Finding the thickness of a film with (001) faces that gives NbSi2 (I4/mmm) a target density of states near the Fermi level

For NbSi2 (I4/mmm), we seek the thickness of a film with (001) faces at which the density of states near the Fermi level equals 0.341 states/eV per atom within 0.002 states/eV per atom, using r2SCAN calculations in GPAW 26.7.0. Structural relaxation was done beforehand, with LDA. For reference, the available settings are 4.1, 8.2, 12.2 and 16.3 Å, and no others.

The search starts at 16.3 Å, with a result of 0.301 states/eV per atom. Since the first run already used the outermost setting and fell short, only one side of the range is left to try. With 12.2 Å, the value comes out at 0.337 states/eV per atom. The target is still ahead in the same direction. A run at 8.2 Å gives 0.341 states/eV per atom. The value is now close enough to 0.341 states/eV per atom, and the search ends after three runs.